Finding the strain along [110] under uniaxial stress that gives Ca3SbN (Pm-3m) a target volume per atom

The question here is at which strain along [110] under uniaxial stress the volume per atom of Ca3SbN (Pm-3m) reaches 23.11 Å³, within 0.03 Å³, and we answer it with PW91 calculations in Quantum ESPRESSO. Only the settings -2, -1, 0, +1 and +2 % are available for runs, so the search is limited to these.

Starting from −1 %, the result is 22.79 Å³. Our current value is too low. Physics points the way here: stretching a crystal usually gives it more volume. Following that, we moved to 0 % and obtained 22.94 Å³. The linear estimate from the last two runs is about +1.1 %. The closest setting we can use is +1 %, which yields 23.09 Å³. That is close enough to the target of 23.11 Å³, and no further runs are needed.

Taken together, the calculations above make up the following sequence of runs.

```
strain (%),volume per atom (Å³)
-1,22.79
0,22.94
1,23.09
```